The question here is which of 9 crystals of space group P6_3/m has a density of 5.17 g/cm³, within 0.10 g/cm³, with the density calculated for one candidate at a time at the SevenNet-l3i5 level in SevenNet 0.13.0.

For all candidates the mean atomic mass is available in advance, as the following table shows.

```
candidate	mean atomic mass (u)
Ta3S4	96
Nb3S4	58
Sb3S4	71
TlMo3Te3	125
Ba4Ta2O9	70
Si3N4	20
Ge3N4	39
Nb3Te4	113
Sn3N4	59
```

Earlier results for crystals of space group P6_3/m point to a common trend: where the mean atomic mass is higher, the density is mostly higher as well. This relation guided the choice of candidates.

The search starts with Ta3S4, for which the calculation gives 8.28 g/cm³. Too high a result leads next to Ge3N4, whose mean atomic mass of 39 u is lower, and the calculation gives 5.12 g/cm³. This crystal is therefore the one that was sought, and the search ended there.